The task was to determine at which pressure Au2IO3 (R-3m) has a density of 9.8 g/cm³ to within 0.1 g/cm³. I answered it with PBEsol runs in VASP 6.6.1. Calculations can be carried out at 0, 4, 8 and 12 GPa and at no other setting.

I began with a run at 0 GPa, which gave 9.3 g/cm³. The last value was too low. Because pressure raises the density, I chose 8 GPa for the next run, and it gave 10.2 g/cm³. A straight line through the last two runs reaches the target at about 4.4 GPa. The nearest available setting is 4 GPa, which gave 9.8 g/cm³. The result lies within the tolerance of the target, so no further runs are needed.